The question here is which of 13 sheets that contain sulfur has an electron affinity of 4.70 eV, within 0.06 eV. The electron affinity is calculated with LDA in SIESTA, for one candidate at a time. Before these calculations were made, the structures had been relaxed with a different method, r2SCAN+D3(BJ).

As a starting point, the following table lists the band gap for each candidate, as known from earlier calculations.

```
candidate           form  band gap (eV)
InSb2S4Cl       2 layers           1.44
Mo2Se3S         2 layers           0.99
PtSn2S6         2 layers           1.37
ZrS2            3 layers           0.96
WMoSe2S2        3 layers           0.98
Zr2PtSnS8       2 layers           0.97
W2Se3S      single layer           1.66
In6Se5S         2 layers           1.02
ZrHfS4          3 layers           0.98
Sn3Se2S4    single layer           0.92
In2SeS          2 layers           1.11
Zr2Hf3SeS9  single layer           0.94
Pt2Sn3S10       2 layers           1.42
```

Earlier results for sheets that contain sulfur show that those with a larger band gap mostly have a smaller electron affinity. This guides the choice among the candidates.

For the first candidate, In2SeS, the electron affinity is found to be 4.81 eV.

Since the result exceeds the target, we turn to a larger band gap and take PtSn2S6, with 1.37 eV, which gives 5.13 eV.

With PtSn2S6 the result moves away from the target rather than towards it. The band gap is thus not all that matters, though it still guides the further search. Being too high, this points towards a larger band gap. The candidate W2Se3S, with a band gap of 1.66 eV, gives 3.97 eV.

A linear estimate through the last two points gives a band gap of about 1.48 eV for the target. The remaining candidate closest to this is InSb2S4Cl, with 1.44 eV, and the calculation gives 4.67 eV.

That agrees with 4.70 eV within the tolerance, so this crystal is the one we were looking for.